Aim: to find which of 13 crystals of three elements has a formation energy of -0.7527 eV/atom, within 0.1000 eV/atom. The formation energy is calculated with PBE in CP2K, one candidate at a time.

Known mean atomic mass of the candidates:

<table>
<tr><th>candidate</th><th>structure</th><th>mean atomic mass (u)</th></tr>
<tr><td>Al3In2P5</td><td>R3m</td><td>47</td></tr>
<tr><td>W2SiC</td><td>P-6m2</td><td>102</td></tr>
<tr><td>LaScO3</td><td>P2/m</td><td>46</td></tr>
<tr><td>K5Br2Cl3</td><td>C2/m</td><td>46</td></tr>
<tr><td>FeNiB2</td><td>Pmn2_1</td><td>34</td></tr>
<tr><td>ScNbSi2</td><td>Pmn2_1</td><td>49</td></tr>
<tr><td>ScNbO4</td><td>I-4m2</td><td>34</td></tr>
<tr><td>Cs12Bi3Sb</td><td>Pm-3m</td><td>146</td></tr>
<tr><td>V2WC3</td><td>I4/mmm</td><td>54</td></tr>
<tr><td>Nb6SnPb</td><td>Pm-3</td><td>110</td></tr>
<tr><td>AlBiO3</td><td>cubic perovskite</td><td>57</td></tr>
<tr><td>SnPO3</td><td>P2_1/c</td><td>40</td></tr>
<tr><td>Hf5TaC4</td><td>P3m1</td><td>112</td></tr>
</table>

Among crystals of three elements, earlier calculations indicate that a higher mean atomic mass usually goes with a higher formation energy, and the search is guided accordingly.

First to be calculated is V2WC3, with -0.3055 eV/atom. Above target. Next: SnPO3, lower mean atomic mass (40 u). Result: -1.6687 eV/atom. A straight line through the last two results puts the target at a mean atomic mass of about 49 u. Of the remaining candidates, ScNbSi2 (49 u) comes nearest, and it gives -0.7348 eV/atom. This crystal is therefore the one sought, and no further candidates are examined.